For YSc4N5 (Immm), the biaxial strain in the (001) plane is sought at which the strain normal to the plane equals −1.2 % to within 0.1 %. The calculations use PET-OMat-S in UPET. Runs can be carried out at the following settings only: -3, -1.5, +1.5 and +3 %.

At −3 %, the first calculation yields 1.5 %. As a crystal that is stretched in a plane usually gets thinner across it, and the present result is too high, the setting +1.5 % lies on the appropriate side. Its run gives −0.6 %. Drawing a straight line through the last two results places the target at about +2.8 %. The run is made at +3 %, the nearest setting, and gives −1.2 %. The target is −1.2 %, and this result falls within the tolerance. The search ends after three runs.